**A search over crystals of space group P4/mmm for a chosen value of effective hole mass**

The question is which of 12 crystals of space group P4/mmm reaches an effective hole mass of 2.09 mₑ, within 0.07 mₑ. We answer it by calculating one candidate after the other with PBEsol in VASP. We start from values of band gap that were already calculated for every candidate:

| candidate | band gap (eV) |
|---|---|
| LiTlI2 | 1.465 |
| NaTlI2 | 1.819 |
| Ti2GePbO6 | 1.771 |
| ScHF2 | 2.891 |
| Ba2LiScO4 | 1.796 |
| ZrTi2Pb3O9 | 1.592 |
| CdPbF4 | 2.873 |
| Li4PbSe2I2 | 0.791 |
| LaBi2ClO4 | 1.146 |
| CaLi4Se2I2 | 2.315 |
| NbAlPb2O6 | 0.810 |
| HfTiSn2O6 | 1.088 |

We let earlier results for crystals of space group P4/mmm guide the choice. In those, a larger band gap mostly came with a larger effective hole mass. Starting with LiTlI2, we obtain 0.49 mₑ. The result is below the target. We therefore try CdPbF4, with a larger band gap of 2.873 eV, and obtain 2.26 mₑ. Too high, then, and so the next candidate should have a smaller band gap. We take CaLi4Se2I2 (2.315 eV) and find 0.61 mₑ. After three runs, the search ends without a match. Taken together, the results so far and the rule that guided the search place the wanted crystal at a band gap between 2.315 eV and 2.873 eV, yet none of the untried candidates falls in that range. The closest result was that of CdPbF4, at 2.26 mₑ.